**Searching films that contain phosphorus for a given electron affinity**

The target is an electron affinity of 4.8 eV, with a tolerance of 0.1 eV, among 11 films that contain phosphorus. Each candidate is calculated separately with PBEsol in the unnamed plane-wave code.

For each candidate, the band gap from earlier calculations is as follows.

| candidate | crystal structure | film | band gap (eV) |
|---|---|---|---|
| CdSiP2(110) | I-42d | 6.0 Å | 0.6 |
| Al3GaP2N2(11-20) | P3m1 | 8.7 Å | 1.0 |
| Ga2PN(11-20) | P3m1 | 3.5 Å | 2.3 |
| Al2InAsP2(11-20) | P3m1 | 10.0 Å | 0.9 |
| Al2GaP3(11-20) | P3m1 | 5.8 Å | 0.4 |
| Al2InAs2P(100) | I-4m2 | 10.1 Å | 0.6 |
| In3P2N(11-20) | P3m1 | 3.9 Å | 1.6 |
| InHgPSe(11-20) | R3m | 8.4 Å | 1.0 |
| Al2In2P3N(11-20) | P3m1 | 9.6 Å | 0.8 |
| In5Sb2AsP2(11-20) | R3m | 4.4 Å | 1.4 |
| AlGaInP3(010) | Imm2 | 9.9 Å | 0.9 |

The choice follows a trend seen in earlier results for films that contain phosphorus: those with a larger band gap mostly have a smaller electron affinity.

1. The search begins with In5Sb2AsP2(11-20), which gives 3.7 eV.
2. Since the value falls short, a candidate with a smaller band gap comes next. That is Al2GaP3(11-20) (0.4 eV), which gives 5.2 eV.
3. That is too high, so the next pick has a larger band gap: Al2In2P3N(11-20), with 0.8 eV. It gives 4.5 eV.
4. That is too low, so the next pick has a smaller band gap: CdSiP2(110), with 0.6 eV. It gives 4.8 eV.

The calculation for CdSiP2(110) gives 4.8 eV, which meets the target of 4.8 eV after four runs.